The task is to find the biaxial strain in the (0001) plane at which HfNb3WC5 (R3m) has a density of 10.400 g/cm³, within 0.010 g/cm³, using PBEsol in VASP. Calculations are available only at the following settings: -1, -0.5, 0, +0.5 and +1 %.

The search begins at -0.5 %, with a result of 10.600 g/cm³.

The value so far is too high. Since stretching a crystal usually lowers its density, the next run uses 0 %, which gives 10.532 g/cm³.

By a linear estimate, the target lies at about +0.97 %. The next run uses the nearest available setting, +1 %, and gives 10.396 g/cm³.

This is within the tolerance, which ends the search after three runs.